Among 13 crystals of two elements, one with a Young's modulus of 130 GPa, within 8 GPa, is to be found. Candidates are calculated one at a time with CHGNet 0.3.0 in the chgnet package.

Values of mean nearest-neighbour distance from earlier calculations are given for each candidate in the table below.

| candidate | structure | mean nearest-neighbour distance (Å) |
|---|---|---|
| La2O3 | P-3m1 | 2.440 |
| MoC | rock salt | 2.189 |
| YSb | rock salt | 3.108 |
| Ni3Ge | Cu3Au type | 2.523 |
| Lu2O3 | R-3 | 2.178 |
| Mg2Ge | antifluorite | 2.781 |
| DyAl2 | cubic Laves | 2.941 |
| Be5Pt | F-43m | 2.234 |
| MnF2 | rutile | 2.142 |
| TiO2 | rutile | 1.965 |
| CdAg | WC type | 2.977 |
| Cd3Pd | Cu3Au type | 3.010 |
| HfC | rock salt | 2.325 |

Among crystals of two elements, a larger mean nearest-neighbour distance has mostly gone with a lower Young's modulus in earlier results. The choice is guided by this.

DyAl2 is calculated first. Its Young's modulus comes out as 33 GPa.

Too low. Next comes La2O3, whose mean nearest-neighbour distance is smaller (2.440 Å). Result: 50 GPa.

The result is too low, so a crystal with a smaller mean nearest-neighbour distance is taken next: TiO2, with 1.965 Å. It gives 237 GPa.

A straight line through the last two points meets the target at a mean nearest-neighbour distance of about 2.237 Å. Be5Pt is taken as nearest, at 2.234 Å, and gives 127 GPa.

The target of 130 GPa is met by this crystal. The search is complete after four runs.